Screening crystals of space group Cm for a target band gap

This search identifies, among 12 crystals of space group Cm, a crystal whose band gap equals 1.98 eV within 0.10 eV, calculating one candidate at a time (PBE, Quantum ESPRESSO 7.5).

Each candidate's mean atomic mass is available beforehand:

| candidate | mean atomic mass (u) |
|---|---|
| ZrHf2SiO8 | 50.4 |
| Cd12Te2Se9S | 97.8 |
| Si4Ge4SnC | 53.4 |
| Zn6CdHgSe8 | 83.6 |
| Ta3WC2N2 | 97.3 |
| GaIn5Sb2As3P | 95.3 |
| Ba3SrCl4O2 | 67.3 |
| Sc2TiSiO7 | 25.3 |
| AlInSbN | 69.4 |
| ZrHf2TiN4 | 69.0 |
| YAl2Ga2N5 | 35.2 |
| MnFePd | 72.4 |

Among crystals of space group Cm, a higher mean atomic mass has mostly gone with a smaller band gap in earlier results, and this guides the search.

1. The calculation begins with ZrHf2SiO8 and yields 3.64 eV.
2. To lower the result, the next candidate has a higher mean atomic mass: MnFePd at 72.4 u, yielding 0.00 eV.
3. The linear estimate is a mean atomic mass of about 60.4 u. Ba3SrCl4O2, whose mean atomic mass is 67.3 u, comes nearest and gives 3.61 eV.
4. From a straight line through the last two points, the target lies at a mean atomic mass near 69.6 u. We calculate AlInSbN (69.4 u) and obtain 0.00 eV.
5. Too low. A lower mean atomic mass is needed, so ZrHf2TiN4 (mean atomic mass 69.0 u) is calculated, giving 0.00 eV.

The search ends without a match. The results so far and the guiding rule place the wanted mean atomic mass between 67.3 u and 69.0 u, but no untried candidate falls in this interval. The closest result is that of Ba3SrCl4O2, at 3.61 eV.